The electron affinity across films with (11-20) faces and the search for a target value

Among 8 films with (11-20) faces, we look for an electron affinity of 3.528 eV, within 0.060 eV, and run PBE in CP2K on one candidate at a time. The structures come from a prior relaxation with PBEsol.

The following table collects the band gap of the candidates, taken from earlier calculations.

| candidate | crystal structure | film | band gap (eV) |
|---|---|---|---|
| HfSiC2(11-20) | R3m | 8.2 Å | 0.75 |
| ScAlMgO4(11-20) | R3m | 4.9 Å | 3.42 |
| CaMgTe2(11-20) | P3m1 | 4.7 Å | 2.23 |
| Li2BrCl(11-20) | P3m1 | 12.0 Å | 5.25 |
| Si2Ge(11-20) | P3m1 | 5.8 Å, H-capped | 1.65 |
| NbSiC2(11-20) | P6_3mc | 6.4 Å | 0.51 |
| LiBiO3(11-20) | R-3c | 5.4 Å | 0.51 |
| TiSiC2(11-20) | P6_3mc | 6.4 Å | 0.84 |

The search draws on earlier results for films with (11-20) faces, in which the electron affinity is mostly smaller where the band gap is larger.

1. Li2BrCl(11-20) comes first and gives 2.119 eV.
2. The value falls short, so we move to CaMgTe2(11-20), with a smaller band gap of 2.23 eV. It returns 2.674 eV.
3. The result falls short of the target. We therefore pick TiSiC2(11-20), whose band gap is smaller at 0.84 eV, and obtain 3.641 eV.
4. Since the value lies above the target, we choose a larger band gap and calculate Si2Ge(11-20) (1.65 eV), which gives 3.172 eV.

The search rule, applied to the results so far, puts the band gap of the wanted crystal between 0.84 eV and 1.65 eV. No remaining candidate has a band gap in that window, so the screening stops here. The nearest value comes from TiSiC2(11-20), with 3.641 eV.